The task is to find the biaxial strain in the (001) plane at which the density of Mn2CoNiP2 (Pmn2_1) reaches 7.01 g/cm³, within 0.03 g/cm³. We answer it with MACE-MPA-0 calculations in MACE. Here the available settings are 0, +1.5, +3 and +4.5 %, and results exist for no others.

A first calculation at 0 % yields 7.07 g/cm³. We know that stretching a crystal usually lowers its density. With the value so far too high, this tells us to continue with +3 %, and that run yields 6.77 g/cm³. The results at 0 % and +3 % lie on either side of the target. A run at +1.5 %, between these settings, gives 6.92 g/cm³. The target of 7.01 g/cm³ lies between the results for 0 % and +1.5 %, which are neighbouring settings, yet neither result is within the tolerance. The closer of the two is 0 %, with 7.07 g/cm³, and a straight line between the two results reaches the target at about +0.6 %.